# Finding the biaxial strain in the (0001) plane that gives ScGeSbTe4 (R3m) a chosen in-plane stress

The aim is to find the biaxial strain in the (0001) plane at which ScGeSbTe4 (R3m) has an in-plane stress of 1.11 GPa, within 0.10 GPa. Each run is a rev-vdW-DF2 calculation in VASP. The search is limited to the settings -1.6, -0.8, +0.8 and +1.6 %, since runs are possible there and nowhere else.

The search starts at +0.8 %. The result is 0.55 GPa.
The current result is too low, and more stretching needs more tensile stress. The search therefore continues with +1.6 %, which gives 1.07 GPa.
This is within the tolerance, and the search ends after two runs.